**Finding a crystal with the right density among crystals of space group Cm that contain phosphorus**

Here we search 11 crystals of space group Cm that contain phosphorus for one with a density of 3.221 g/cm³, with a tolerance of 0.030 g/cm³. Each step is a GFN1-xTB calculation in tblite for a single candidate. For every candidate, the mean atomic mass is already known. The table lists it.

<table>
<tr><th>candidate</th><th>mean atomic mass (u)</th></tr>
<tr><td>Al7SbAs2P4</td><td>41.74</td></tr>
<tr><td>InB4P5</td><td>31.29</td></tr>
<tr><td>Al4Ga3InAs2P6</td><td>47.98</td></tr>
<tr><td>Al4GaInP6</td><td>39.86</td></tr>
<tr><td>AlGa2InP4</td><td>50.64</td></tr>
<tr><td>Al4GaAs2P3</td><td>42.04</td></tr>
<tr><td>Al3Ga2InAs5P</td><td>61.73</td></tr>
<tr><td>Al4In4P7N</td><td>49.88</td></tr>
<tr><td>Al7As2P3N2</td><td>32.83</td></tr>
<tr><td>Al6As3P2N</td><td>38.55</td></tr>
<tr><td>Al2Ga4SbP5</td><td>50.79</td></tr>
</table>

For crystals of space group Cm that contain phosphorus, earlier results suggest that a higher mean atomic mass usually goes with a higher density. This helps us decide which candidate to try.

The first candidate is Al7As2P3N2, and its density comes out as 2.962 g/cm³.

To bring the value up toward the target, we try Al6As3P2N, with a higher mean atomic mass of 38.55 u. The result is 3.238 g/cm³.

We are now close enough to the target of 3.221 g/cm³, and this crystal is the one we wanted.